**Selection among crystals that contain gallium by minimum optical phonon frequency**

The target is a minimum optical phonon frequency of 157.8 cm⁻¹, within 5.0 cm⁻¹. The candidates are 12 crystals that contain gallium. One candidate at a time is calculated with PBE in VASP. Each candidate has a bulk modulus from earlier calculations. These values are collected in the table.

| candidate | structure | bulk modulus (GPa) |
|---|---|---|
| LaGa2BiO6 | R3 | 127 |
| ScGaO3 | R32 | 183 |
| Ga4As3P | P-43m | 65 |
| SrGa2P2 | P6_3/mmc | 59 |
| MnGaFePt | F-43m | 178 |
| GaInAsP | P3m1 | 58 |
| AlGaAg2Se4 | I-4 | 52 |
| Ga5Sb2As2P | Imm2 | 55 |
| GaIn3Bi2As2 | P-4m2 | 40 |
| AlGaIn2Sb4 | P-42m | 42 |
| AlGa2P3 | Imm2 | 78 |
| ScGa2InO6 | P-3m1 | 173 |

Among crystals that contain gallium, a higher bulk modulus mostly goes with a higher minimum optical phonon frequency. This rule comes from earlier results. It is used to pick the next candidate.

The first candidate is LaGa2BiO6. Its minimum optical phonon frequency comes out as 90.5 cm⁻¹.

This is below the target. The next candidate should have a higher bulk modulus. The choice is ScGaO3 (183 GPa), which gives 158.8 cm⁻¹.

The target of 157.8 cm⁻¹ is met by ScGaO3, with 158.8 cm⁻¹. The search used two runs.